Tuning the lattice parameter c of AlGa2SbAs2 (P3m1) through the share of Ga replaced by Zn

For AlGa2SbAs2 (P3m1), the goal is a lattice parameter c of 10.185 Å, with a tolerance of 0.007 Å. The setting to vary is the share of Ga replaced by Zn, and each run is an r2SCAN calculation in the unnamed code. The available runs cover 0, 5.56, 12.5 and 25 % and nothing in between.

We start at 12.5 % and obtain 10.198 Å. That is too high, and a single run does not show which way to go, so a second run follows at 5.56 %. It gives 10.165 Å. The result for 5.56 % and the result for 12.5 % lie on either side of 10.185 Å, and these two settings are neighbours, so nothing in between is available. Neither value is within the tolerance. The closest is 10.198 Å, obtained with 12.5 %, and a straight line between the two results reaches the target at about 9.8 %.